A target band gap among crystals of three elements

Search among 11 crystals of three elements for a band gap of 0.8 eV, within 0.1 eV. Each candidate is calculated separately with optB88-vdW+U, using VASP 6.6.1. The crystal structures had been relaxed with PBEsol beforehand.

The mean atomic mass is already known for each candidate and is listed below.

| candidate | mean atomic mass (u) |
|---|---|
| Ta3VS10 (Pm) | 65 |
| CaZnO2 (Pmmn) | 34 |
| CaZnS2 (Pmmn) | 42 |
| Gd2BiO2 (I4/mmm) | 111 |
| MgCd5O6 (P31m) | 57 |
| InCuO2 (R-3m) | 53 |
| LaPt2Si2 (P4/nmm) | 117 |
| GdScO3 (Pnma) | 50 |
| AlCuO2 (R-3m) | 31 |
| Cd5CuO6 (P31m) | 60 |
| CuCrO2 (C2/m) | 37 |

Earlier results for crystals of three elements show that those with a higher mean atomic mass mostly have a smaller band gap. This guides the choice of the next candidate. MgCd5O6 is calculated first and gives 0.3 eV. Too low, so a lower mean atomic mass is chosen: GdScO3, at 50 u. Result: 4.4 eV. Fitting a straight line to the last two results gives a mean atomic mass of roughly 56 u. Of those left, InCuO2 (53 u) is nearest, and its value is 0.9 eV. The result is within the tolerance, so this is the crystal that was looked for.